Finding the thickness of a film with (110) faces at which HgTe (zinc blende) reaches a target band gap

For HgTe (zinc blende), which thickness of a film with (110) faces brings the band gap to 1.314 eV, within 0.050 eV? We calculate it with HSE06, using VASP 6.6.1. The crystal structures were relaxed beforehand with PBE, a different method from the one used here. Any run has to use one of 4.7, 7, 9.4 and 11.7 Å. Settings in between are not available.

Starting from 9.4 Å, we obtain 1.188 eV. This is below the target, and one run is not enough to know which way to move. At 7 Å the result is 1.326 eV. The search ends at 7 Å with 1.326 eV, after two runs.